In this example, the question is which of 11 sheets that contain palladium has a density of states near the Fermi level of 0.222 states/eV per atom, within 0.010 states/eV per atom. We calculate the density of states near the Fermi level for one candidate at a time, using PBE+D3(BJ) in VASP 6.6.1. Here is the mean nearest-neighbour distance of every candidate, taken from earlier calculations:

| candidate | form | mean nearest-neighbour distance (Å) |
|---|---|---|
| Nb2PdSe3S3 | single layer | 2.46 |
| ScPd5I2 | 2 layers | 2.74 |
| Nb2PdS6 | 2 layers | 2.40 |
| TiPdMoS6 | 2 layers | 2.38 |
| Nb2PdS3O3 | 2 layers | 2.16 |
| PdPtAsI | single layer | 2.56 |
| TiPdMoSe6 | 2 layers | 2.51 |
| PdBi2 | single layer | 2.96 |
| Ta2PdSe3S3 | single layer | 2.45 |
| TaNbPdS6 | single layer | 2.40 |
| Ta2PdSe6 | single layer | 2.53 |

Earlier results for sheets that contain palladium show that those with a larger mean nearest-neighbour distance mostly have a higher density of states near the Fermi level. We can use this to guide the choice.

To start, we calculate Ta2PdSe3S3 and obtain 0.147 states/eV per atom. That falls short, so the next candidate is PdPtAsI, with a larger mean nearest-neighbour distance of 2.56 Å. Its result is 0.433 states/eV per atom. Using a straight line through the two latest results, the estimate is a mean nearest-neighbour distance of about 2.48 Å. Of the candidates left, Nb2PdSe3S3 (2.46 Å) is closest, and its result is 0.181 states/eV per atom. Next, we draw a straight line through the last two results. It meets the target near a mean nearest-neighbour distance of 2.48 Å, so we take TiPdMoSe6, the closest remaining candidate at 2.51 Å, and get 0.217 states/eV per atom. This crystal matches the target, which ends the search after four runs.